ZrCo2Si2 (I4/mmm): determination of the pressure required for a specified Debye temperature

At what pressure does ZrCo2Si2 (I4/mmm) have a Debye temperature of 622.1 K, within 3.0 K? This is determined by calculation, using PET-OMAD-S in UPET 0.3.1. For this study, calculations are possible at 0, 5, 10, 15 and 20 GPa and at no other setting.

A first calculation at 0 GPa yields 559.1 K. The first result, taken at the end of the range, falls short of the target. That leaves settings on one side only, and 5 GPa is tried next, giving 576.0 K. On a linear estimate the target lies at roughly 18.6 GPa, so the next run was at 20 GPa. It gives 623.5 K. This meets the target of 622.1 K within tolerance. The search is complete after three runs.